At which share of Al replaced by Ga does Al3InO6 (R3) reach a mean nearest-neighbour distance of 1.910 Å, within 0.003 Å? PBE calculations in the unnamed plane-wave code answer this. The available settings are 0, 33.3, 66.7 and 100 %, and no others.

First, at 66.7 %, the result is 1.955 Å.

Too high, so a probe at 0 % follows and gives 1.911 Å. This matches 1.910 Å within the tolerance. The search ends after two runs.